Among 15 films with (001) faces, the search is for a crystal with an ionisation energy of 3.8 eV, allowing 0.1 eV. Each candidate's ionisation energy is computed in turn with LDA in VASP 6.6.1.

The following table gives the mean nearest-neighbour distance for every candidate, taken from earlier calculations.

| candidate | crystal structure | film | mean nearest-neighbour distance (Å) |
|---|---|---|---|
| Na4Br2O(001) | I4/mmm | 21.8 Å | 2.414 |
| SiGeO4(001) | P-42_1m | 11.1 Å | 1.785 |
| ZrHfO4(001) | P2_1/c | 5.3 Å | 1.953 |
| MgSe(001) | rock salt | 13.6 Å | 2.655 |
| LiF(001) | rock salt | 9.8 Å | 1.943 |
| ScTaO4(001) | P2/c | 7.6 Å | 1.915 |
| Ba2SrS3(001) | – | 9 Å, Ba at the surface | 2.953 |
| HfO2(001) | rutile | 6.4 Å | 1.930 |
| SrS(001) | – | 9 Å, Sr at the surface | 2.927 |
| Ta2O5(001) | C2/m | 6.9 Å | 1.902 |
| BaSnPbO4(001) | – | 13 Å, Pb at the surface | 2.213 |
| SrPb2S3(001) | – | 9 Å, Pb at the surface | 2.848 |
| TaNO(001) | P2_1/c | 10.1 Å | 1.962 |
| PdAs2(001) | Pa-3 | 6.0 Å | 2.388 |
| LiBeAs(001) | P4/nmm | 6.1 Å | 2.432 |

Previous results for films with (001) faces reveal that the mean nearest-neighbour distance and the ionisation energy tend to move in opposite directions, those with a larger mean nearest-neighbour distance mostly having a lower ionisation energy. This helps to narrow the search.

The search starts with Ta2O5(001), which gives 6.7 eV.

Since the value is too high, the next candidate should have a larger mean nearest-neighbour distance. SrPb2S3(001), with 2.848 Å, gives 4.7 eV.

The result exceeds the target, and the search turns to a larger mean nearest-neighbour distance. The choice is Ba2SrS3(001), at 2.953 Å, which yields 3.8 eV.

With this value close to 3.8 eV, the search has found its crystal after three runs.